The task: find one of 10 films with (101) faces whose maximum atomic spin moment is 2.6 μB, within 0.1 μB. We calculate candidates one by one with PBEsol in Quantum ESPRESSO.

Earlier calculations give the mean nearest-neighbour distance of each candidate. The table lists them.

```
candidate          crystal structure                     film  mean nearest-neighbour distance (Å)
Ca3Co6Sb2As4(101)                  –  11 Å, Sb at the surface                                2.419
LaMn2Si2(101)                 I4/mmm                   11.1 Å                                2.469
Fe2B(101)                     I4/mcm                    8.0 Å                                2.063
BaMn2P2(101)                       –    7 Å, P at the surface                                2.417
BaCr2As2(101)                 I4/mmm                    7.6 Å                                2.573
SrCo2P2(101)                  I4/mmm                    7.1 Å                                2.320
BaMn2SbP(101)                      –   7 Å, Sb at the surface                                2.479
CaCo2As2(101)                      –  11 Å, As at the surface                                2.384
Cu3SeO2(101)                       –   8 Å, Se at the surface                                1.966
Cu3SO2(101)                        –    8 Å, S at the surface                                1.941
```

The choice follows a trend from earlier results for films with (101) faces: a larger mean nearest-neighbour distance mostly comes with a larger maximum atomic spin moment.

We start with SrCo2P2(101). The result is 0.0 μB. We need a higher value, so we move to a larger mean nearest-neighbour distance. BaCr2As2(101) has 2.573 Å and gives 3.0 μB. Fit a straight line to the last two results. The target sits at a mean nearest-neighbour distance of about 2.539 Å. BaMn2SbP(101), with 2.479 Å, is the best match left and yields 2.8 μB. We draw a straight line through the last two points. It predicts the target near a mean nearest-neighbour distance of 2.385 Å. The closest remaining candidate is CaCo2As2(101) (2.384 Å). Its result is 0.2 μB. The last two results give a linear estimate: a mean nearest-neighbour distance of about 2.472 Å. We take LaMn2Si2(101), at 2.469 Å, as the nearest remaining candidate. It gives 2.6 μB. So this crystal is the one we want. The search ends.